The question was which of 11 films that contain manganese had a surface energy of 2.19 J/m², within 0.06 J/m². We calculated the surface energy one candidate at a time, with SevenNet-0 in SevenNet.

The mean nearest-neighbour distance of every candidate was already known from earlier calculations. Here they are.

```json
[
  {"candidate": "MnAu4(110)", "crystal structure": "I4/m", "film": "9.1 Å", "mean nearest-neighbour distance (Å)": 2.726},
  {"candidate": "Mn2AlW(110)", "crystal structure": "Heusler", "film": "4.1 Å", "mean nearest-neighbour distance (Å)": 2.480},
  {"candidate": "Mn2BiSb(11-20)", "crystal structure": "P-6m2", "film": "6.3 Å", "mean nearest-neighbour distance (Å)": 2.680},
  {"candidate": "MnPd(110)", "crystal structure": "CsCl type", "film": "17.4 Å", "mean nearest-neighbour distance (Å)": 2.679},
  {"candidate": "VMn2Al(110)", "crystal structure": "Heusler", "film": "8.1 Å", "mean nearest-neighbour distance (Å)": 2.459},
  {"candidate": "MnNi(110)", "crystal structure": "CsCl type", "film": "6.1 Å", "mean nearest-neighbour distance (Å)": 2.437},
  {"candidate": "MnPt(101)", "crystal structure": "P4/mmm", "film": "8.9 Å", "mean nearest-neighbour distance (Å)": 2.648},
  {"candidate": "MnCoNiPt(110)", "crystal structure": "Pmm2", "film": "6.4 Å", "mean nearest-neighbour distance (Å)": 2.461},
  {"candidate": "NbMnP(010)", "crystal structure": "Pnma", "film": "3.6 Å", "mean nearest-neighbour distance (Å)": 2.352},
  {"candidate": "MnCo2Si(110)", "crystal structure": "Heusler", "film": "7.9 Å", "mean nearest-neighbour distance (Å)": 2.374},
  {"candidate": "VMnAs(100)", "crystal structure": "P4/nmm", "film": "7.1 Å", "mean nearest-neighbour distance (Å)": 2.528}
]
```

For films that contain manganese, earlier data linked mean nearest-neighbour distance and surface energy. A larger mean nearest-neighbour distance mostly came with a lower surface energy. That guided which candidate we tried. The first candidate was MnNi(110). Its surface energy came out as 1.50 J/m². The result was below the target. We chose NbMnP(010), whose mean nearest-neighbour distance was smaller at 2.352 Å. It gave 2.18 J/m². That was within the tolerance, so this crystal was the one sought. No more crystals were tried.